For Al2GaInO6 (Cm), we search for the biaxial strain in the (001) plane that yields an effective hole mass of 1.01 mₑ, allowing a deviation of 0.01 mₑ. Each trial is a calculation with LDA in ABINIT 10.8.3. For this question we are restricted to runs at -1, -0.5, 0, +0.5 and +1 %.

The first run, at -0.5 %, gives 1.09 mₑ. The result is too high, but a single run leaves the direction open. A second calculation at -1 % gives 1.14 mₑ. Drawing a straight line through the two latest results, we expect the target near +0.30 %. We therefore run at +0.5 %, the closest setting available, and obtain 1.01 mₑ. Since this is within the tolerance, no further runs are needed, and the search ends after three runs.